The search is for one of 10 crystals that contain manganese with a mean nearest-neighbour distance of 2.53 Å, give or take 0.02 Å. Each candidate is calculated in turn with PBEsol in GPAW.

The mean atomic mass of every candidate is already known:

```
candidate,mean atomic mass (u)
MnNiPt (P3m1),103
MnFeO3 (R3c),32
MnSnO3 (R-3),44
MnSe (zinc blende),67
MnFe6Pd (P4/mmm),62
MnZnS2 (P3m1),46
MnRuAs (P-62m),77
MnNi2Sb (P6_3/mmc),74
MnFeCoPt (P4mm),91
MnSi (zinc blende),42
```

Earlier results for crystals that contain manganese offer a useful guide: those with a higher mean atomic mass mostly have a larger mean nearest-neighbour distance as well. First up is MnFeCoPt, and its mean nearest-neighbour distance is 2.50 Å. Since the value falls short, we look for a higher mean atomic mass and choose MnNiPt, with 103 u. Its result is 2.52 Å. So this is the crystal we set out to find, and it took two runs to get there.